At which share of Al replaced by Ga does the volume per atom of Al2PN (P3m1) reach 15.17 Å³, within 0.03 Å³? Calculations with PBEsol in VASP answer this. Results can be obtained at 0, 25, 50, 75 and 100 % only.

The search starts at 50 %. The result is 15.43 Å³. The value is above the target. With one point the direction is unknown. A second run at 25 % gives 15.18 Å³. The result is close enough to the target. No further runs are needed.